## Determination of the pressure required for a target lattice parameter a in Sr3Hf2O7 (I4/mmm)

Calculations at the PET-MAD-S 1.6 level with UPET 0.3.1 were used to find the pressure for which the lattice parameter a of Sr3Hf2O7 (I4/mmm) equals 4.0443 Å to within 0.0040 Å. No runs are possible at settings other than 0, 2.5, 5, 7.5 and 10 GPa.

The first calculation, performed at 5 GPa, yielded 4.0635 Å. The value obtained so far was too high. Since pressure usually shortens the lattice parameters, the search moved to 10 GPa, which gave 4.0259 Å. Linear estimation from the last two runs gives approximately 7.6 GPa. The calculation was therefore performed at 7.5 GPa, the nearest setting available, and gave 4.0441 Å. The target of 4.0443 Å is thus met within the tolerance, and the search was concluded after three runs.